Among 12 crystals that contain nickel, a crystal with a mean nearest-neighbour distance of 2.5891 Å, within 0.0200 Å, is sought. Calculations with MACE-MPA-0 in MACE are carried out for one candidate after another. The mean atomic mass of each candidate is already known and is listed below.

| candidate | mean atomic mass (u) |
|---|---|
| ZrCoNiSi2 (I-4m2) | 53.0 |
| Fe2Co2Ni7Cu (P-4m2) | 58.7 |
| Hf4NiPt3Ge4 (R3m) | 137.4 |
| La2AlNiO6 (C2/m) | 45.9 |
| CoNi2 (CdI2 type) | 58.8 |
| Ni3Sn (Pmmn) | 73.7 |
| AlNiCu (Cm) | 49.7 |
| NiIrSiGe (Pmn2_1) | 87.9 |
| LaNi2P2 (I4/mmm) | 63.6 |
| Ni2RuGe (Heusler) | 72.8 |
| NiMo3B3 (Cmcm) | 54.1 |
| MnNi2Mo (Pmmm) | 67.1 |

The choice was guided by earlier results for crystals that contain nickel, in which the mean nearest-neighbour distance is mostly larger where the mean atomic mass is higher. For the first candidate, La2AlNiO6, a value of 2.0021 Å is found. With the result too low, Hf4NiPt3Ge4 is taken next, as its mean atomic mass of 137.4 u is higher. It gives 2.6008 Å. The target 2.5891 Å is thereby met, so this crystal was taken as the one looked for.